Tuning the volume per atom of CdO (rock salt) by biaxial strain in the (001) plane

The biaxial strain in the (001) plane is sought at which the volume per atom of CdO (rock salt) comes to 13.65 Å³, to within 0.02 Å³. Runs use SevenNet-l3i5 with SevenNet. The answer is limited to the computed settings, which are -0.8, 0, +0.8 and +1.6 %.

The first run, at +0.8 %, gives 13.80 Å³.
The last result is too high. As stretching a crystal usually gives it more volume, the next candidate is -0.8 %, whose run gives 13.61 Å³.
Since the target falls between the runs at -0.8 % and +0.8 %, the next run is at 0 %, between them. The result is 13.71 Å³.
Neither -0.8 % nor 0 %, two neighbouring settings, gives a result within the tolerance, although the target of 13.65 Å³ lies between them. Setting -0.8 % is closer, with 13.61 Å³. The target would be reached at about -0.48 % on a straight line between the two.